This search aimed to find, among 8 crystals of space group I-42d, one whose effective electron mass came within 0.030 mₑ of 0.600 mₑ. Each candidate was calculated in turn with mBJ using VASP. The structures used here had previously been relaxed with HSE06. The table below lists the band gap of the candidates, as obtained in earlier calculations.

```
candidate  band gap (eV)
Ga2GeS               1.5
GeSe2                2.5
MgCN2                6.2
AlAgTe2              2.0
SnS2                 3.0
ZnCN2                5.2
SnSe2                2.2
AlAuS2               1.7
```

In selecting candidates, I relied on the trend found earlier for crystals of space group I-42d: those with a larger band gap mostly showed a larger effective electron mass.

The search began with AlAgTe2, which gave 0.183 mₑ. As the result lay below the target, ZnCN2 was taken next for its larger band gap of 5.2 eV, and it gave 0.863 mₑ. The value exceeded the target, and SnS2, whose band gap of 3.0 eV was smaller, was calculated next. It gave 0.611 mₑ. It was thus the crystal the search had aimed at, and no further candidates were examined.